# Search among crystals that contain zinc for a specified minimum direct gap

The aim is to identify which of 10 crystals that contain zinc has a minimum direct gap of 4.25 eV, within 0.07 eV. The minimum direct gap is calculated for one candidate at a time with mBJ in VASP 6.6.1. Prior to these calculations, the structures had been relaxed using r2SCAN.

For guidance, the mean atomic mass of every candidate, known in advance, is tabulated below.

| candidate | structure | mean atomic mass (u) |
|---|---|---|
| NaZn2AlTe4 | I-42m | 86.4 |
| Mg2Zn3O5 | Imm2 | 32.5 |
| Zn3SO2 | Cmc2_1 | 43.4 |
| Mg2ZnO3 | P-6m2 | 27.0 |
| ZnAu2GeTe2Se2 | P1 | 118.1 |
| ZnGeN2 | Pna2_1 | 41.5 |
| LaScZnO4 | I4mm | 44.7 |
| Zn6TeSe3S2 | P2 | 68.4 |
| Cu2ZnSnSe4 | I-42m | 78.4 |
| Zn4Te2SeS | Pmm2 | 78.5 |

In earlier results for crystals that contain zinc, the mean atomic mass and the minimum direct gap mostly move in opposite directions: a higher mean atomic mass goes with a smaller minimum direct gap. This trend is used in selecting the next candidate. A first calculation for Zn6TeSe3S2 gave a minimum direct gap of 1.64 eV. Being below the target, the result points to a lower mean atomic mass. For Mg2ZnO3 (mean atomic mass 27.0 u), the calculation gave 4.21 eV. With this result inside the tolerance, the search among the crystals was concluded after two runs.